This search asks which biaxial strain in the (0001) plane gives LiGaGe (P6_3mc) an in-plane stress of -4.0 GPa, with a tolerance of 0.4 GPa. The answer comes from a series of calculations with rSCAN in GPAW. Only -2, -1, +1 and +2 % are available as settings for the runs, and any answer must be chosen from among them.

A first run at +1 % gives us 1.6 GPa. Because the current value is too high, we need to push it the other way. Here a basic physical fact helps: more stretching needs more tensile stress. Following it, we choose -2 % and obtain -3.9 GPa. The result lies within the tolerance, which means the search is finished. Reaching -4.0 GPa took two runs.